Among 10 crystals that contain carbon, the search looks for one with a maximum lasting d-shell moment of 0.103 μB (within 0.007 μB). Each candidate is calculated separately with PBEsol+DMFT in w2dynamics 1.1.5 on the bands of Quantum ESPRESSO 7.5. The calculations use structures that had first been relaxed with r2SCAN. The DMFT results are for the paramagnetic state at 600 K. Listed below is the maximum instantaneous d-shell moment for each candidate, known from calculations carried out earlier.

\begin{tabular}{lrr}
\hline
candidate & structure & max. instantaneous moment of a d shell (μB) \\
\hline
TaNb2MoC2 & P3m1 & 1.74 \\
Ti3GeC2 & P6\_3/mmc & 1.55 \\
Ta5NbC3 & P31m & 1.68 \\
NbW2CN2 & Cm & 1.59 \\
Ta2NbC3 & P-3m1 & 1.66 \\
MoC & P6\_3/mmc & 1.73 \\
TiVCN & R3m & 1.76 \\
Nb2GaC & R-3m & 1.69 \\
Ti2VSiC4 & P3m1 & 1.69 \\
ZrTi3C4 & Cmmm & 1.48 \\
\hline
\end{tabular}

Within crystals that contain carbon, previous results show a link between the two properties: a larger maximum instantaneous d-shell moment mostly means a larger maximum lasting d-shell moment. The next candidate is chosen with this in mind.

The search starts with NbW2CN2, whose maximum lasting d-shell moment turns out to be 0.015 μB. The last result is too low, so a crystal with a larger maximum instantaneous d-shell moment is next: Nb2GaC, whose maximum instantaneous d-shell moment is 1.69 μB. It gives 0.079 μB. A linear estimate from the last two results places the target near a maximum instantaneous d-shell moment of 1.73 μB. The closest remaining candidate is MoC, at 1.73 μB. It gives 0.099 μB. With this result the search is complete. It took three runs in total.